Calculations with PET-OMAD-S in UPET 0.3.1 are made, candidate by candidate, to find which of 10 crystals that contain strontium reaches a maximum zone-centre phonon frequency without LO shift of 447.32 cm⁻¹ within 30.00 cm⁻¹.

Known values of mean atomic mass for all candidates are given in the following table.

| candidate | mean atomic mass (u) |
|---|---|
| SrMoO4 (I4_1/a) | 41.3 |
| BaSrHg10 (P6/mmm) | 185.9 |
| SrAl2H2 (P-3m1) | 28.7 |
| SrSiAs (R3) | 63.5 |
| Sr2Ge (Pnma) | 82.6 |
| SrSi2 (R-3m) | 47.9 |
| SrGa2P2 (P6_3/mmc) | 57.8 |
| NaSrAs (half-Heusler) | 61.8 |
| SrMgSi (P4/nmm) | 46.7 |
| SrMg2InSn (I4mm) | 74.0 |

The choice is guided by earlier results for crystals that contain strontium, in which a higher mean atomic mass mostly came with a lower maximum zone-centre phonon frequency without LO shift. Calculation of the first candidate, BaSrHg10, yields 129.37 cm⁻¹. A lower mean atomic mass is sought because the last value is too low. The candidate Sr2Ge (82.6 u) is taken and gives 158.83 cm⁻¹. As the last value lies below the target, SrMgSi, with a lower mean atomic mass of 46.7 u, follows. It yields 293.11 cm⁻¹. With the result too low, SrAl2H2 is calculated next, as its mean atomic mass of 28.7 u is lower. The value obtained is 1278.26 cm⁻¹. By linear estimate, the target corresponds to a mean atomic mass of about 43.9 u. The next candidate is therefore SrMoO4, whose mean atomic mass is 41.3 u. It gives 871.57 cm⁻¹. For the target of 447.32 cm⁻¹, the mean atomic mass of the wanted crystal is placed between 41.3 u and 46.7 u by the results so far and the search rule. No remaining candidate was found in this range. Of the five runs made, the closest result was given by SrMgSi, at 293.11 cm⁻¹.